**Finding the biaxial strain in the (001) plane at which La3Pt3Bi4 (I-43d) reaches a set mean nearest-neighbour distance**

Task: set the biaxial strain in the (001) plane so that the mean nearest-neighbour distance of La3Pt3Bi4 (I-43d) is 2.9129 Å, within 0.0001 Å. Method: PBEsol. Program: VASP. Only the settings -1, 0, +1 and +2 % can be computed.

The first run, at 0 %, gives 2.9126 Å. The value so far is too low. Since stretching a crystal usually moves its atoms apart, the next setting is +2 %. It gives 2.9159 Å.

The results at 0 % and +2 % bracket the target. So +1 % is next. Result: 2.9129 Å. This lies within the tolerance. The search is complete after three runs.

The runs are collected in the table below. The order is that of execution.

| strain (%) | mean nearest-neighbour distance (Å) |
|---|---|
| 0 | 2.9126 |
| 2 | 2.9159 |
| 1 | 2.9129 |